The study seeks the thickness of a film with (110) faces at which ZnTe (zinc blende) has a mean nearest-neighbour distance of 2.6380 Å, within 0.0020 Å. We run PET-OMat-S in UPET to find it. Runs are available at 4.3, 8.6, 12.8 and 17.1 Å and at no other setting.

At 8.6 Å, the first calculation yields 2.6274 Å.

This is too low, and one run does not show which way to go, so we try 4.3 Å next. It gives 2.5984 Å.

The last step goes the wrong way, so we try 12.8 Å, on the other side. It gives 2.6391 Å.

This falls inside the tolerance, and no further run is needed.

We collect all runs in the following table, in the order in which they are made.

| thickness (Å) | mean nearest-neighbour distance (Å) |
|---|---|
| 8.6 | 2.6274 |
| 4.3 | 2.5984 |
| 12.8 | 2.6391 |